### Which of the crystals that contain tin has the wanted band gap

We seek, among 10 crystals that contain tin, a crystal whose band gap is 0.76 eV, to within 0.08 eV. Candidates are calculated one after another with PBE+D3(BJ) in CP2K 2026.2. The crystal structures had been relaxed beforehand with a different method, PBEsol. We know the mean atomic mass of all candidates beforehand. It is given in the table.

\begin{tabular}{lr}
\hline
candidate & mean atomic mass (u) \\
\hline
MgCdSn2O6 (R3) & 47 \\
Li2Sn2O5 (Ccc2) & 37 \\
Si2SnTe8C (P3m1) & 101 \\
SiGe3Sn2 (Cm) & 81 \\
Mg2Sn3O8 (C2/m) & 41 \\
Si3Ge2Sn3 (R3m) & 73 \\
BaSnO3 (cubic perovskite) & 61 \\
GeSn3O8 (Pmm2) & 46 \\
SiSn3O8 (Immm) & 43 \\
SiGeSnN4 (Cm) & 39 \\
\hline
\end{tabular}

Among crystals that contain tin, a higher mean atomic mass has in earlier results mostly gone together with a smaller band gap. The search draws on this tendency.

We begin with SiGe3Sn2, which gives 0.00 eV. Since the value is too low, the next candidate should have a lower mean atomic mass. For BaSnO3 (61 u), the result is 0.72 eV. The result falls within the tolerance around the target. This crystal is therefore the one looked for, found after two runs.